**Using strain along [0001] under uniaxial stress to adjust the density of Si3N4 (P31c)**

Calculations with PET-OMat-S+D3(BJ) in UPET are used to answer one question: at which strain along [0001] under uniaxial stress does Si3N4 (P31c) reach a density of 3.199 g/cm³, within 0.004 g/cm³? Not every setting can be computed. The runs are limited to -2.4, -1.2, 0, +1.2 and +2.4 %.

Our first run is at 0 %. It yields 3.176 g/cm³. Here the result is too low. Since stretching a crystal usually lowers its density, we can tell where to look rather than guess. The next run uses -1.2 %, and it yields 3.197 g/cm³. This is within the tolerance of the target, so the search ends after two runs.